Tuning the density of W4Se5S3 (Cm) by biaxial strain in the (100) plane

The target is a density of 9.48 g/cm³ for W4Se5S3 (Cm), with an accepted deviation of 0.03 g/cm³. The required biaxial strain in the (100) plane is found from a series of PBE+D3(BJ) calculations in the unnamed code. Runs are possible at the following settings only: -3.6, -2.4, -1.2 and 0 %.

At 0 %, a value of 8.95 g/cm³ is obtained in the first run. Because stretching a crystal usually lowers its density and the current value is too low, -2.4 % is chosen for the next run. It yields 9.31 g/cm³. A linear estimate places the target at about -3.5 %. Since -3.6 % is the nearest setting available, the next run is made there, with a result of 9.50 g/cm³. The target is thereby met within the tolerance, so no further runs are made.